At which strain along [100] under uniaxial stress does the volume per atom of Ga2Ni3Sb2 (C2/m) reach 17.291 Å³, to within 0.020 Å³? Calculations with PET-OMat-S in UPET are used to find out. A run may be requested at -1.5, 0, +1.5 and +3 %, but not at any other setting.

Starting at 0 %, we obtain 17.015 Å³. The current value is too low. It is known that stretching a crystal usually gives it more volume, so the appropriate next step is +3 %, for which the value is 17.304 Å³.

The value lies inside the tolerance, so the search finishes with two runs. Between the runs, the value should equal 17.291 Å³ exactly at about +2.87 %, by interpolation.